The search covers 11 crystals that contain indium. Target: a bulk modulus of 32 GPa, within 4 GPa. Each run is one PBE calculation in VASP 6.6.1 for one candidate.

Each candidate's volume per atom has been calculated before. The values are listed below.

```json
[
  {"candidate": "NaInO (P4/mmm)", "volume per atom (Å³)": 17.524},
  {"candidate": "Al2In (CdI2 type)", "volume per atom (Å³)": 20.367},
  {"candidate": "In2Cd (antifluorite)", "volume per atom (Å³)": 28.663},
  {"candidate": "GaInBiAs (R3m)", "volume per atom (Å³)": 31.490},
  {"candidate": "In2SeS2 (C2)", "volume per atom (Å³)": 24.192},
  {"candidate": "GaInAsN (I2_12_12_1)", "volume per atom (Å³)": 19.451},
  {"candidate": "Al3InSb4 (Pmm2)", "volume per atom (Å³)": 31.656},
  {"candidate": "AlIn2As2P (I-4m2)", "volume per atom (Å³)": 26.377},
  {"candidate": "Al2InN3 (Immm)", "volume per atom (Å³)": 10.084},
  {"candidate": "Al5InP6 (P31m)", "volume per atom (Å³)": 21.660},
  {"candidate": "YInN2 (P4/nmm)", "volume per atom (Å³)": 13.957}
]
```

Earlier results for crystals that contain indium show that a larger volume per atom mostly goes with a lower bulk modulus. This guides the choice.

1. We calculate GaInAsN first. It gives 82 GPa.
2. This is too high. So the next crystal should have a larger volume per atom. We take AlIn2As2P, with volume per atom 26.377 Å³. It gives 58 GPa.
3. Since the result is too high, we choose a crystal with a larger volume per atom. This is In2Cd, at 28.663 Å³. Its result is 32 GPa.

So this is the crystal we were looking for.